Goal: find the biaxial strain in the (001) plane that gives Cd2SeS (P-4m2) a mean nearest-neighbour distance of 2.5500 Å, to within 0.0010 Å. Method: Stillinger-Weber in LAMMPS. The available settings are -0.75, 0, +0.75 and +1.5 %. No other values can be run.

The search begins at +1.5 %, where the value is 2.5752 Å. The value so far is too high. Since stretching a crystal usually moves its atoms apart, the next setting is +0.75 %. It gives 2.5670 Å. The last two runs define a straight line. It meets the target at roughly -0.80 %. At -0.75 %, the nearest setting, we get 2.5506 Å. The target of 2.5500 Å is met at -0.75 %, with 2.5506 Å.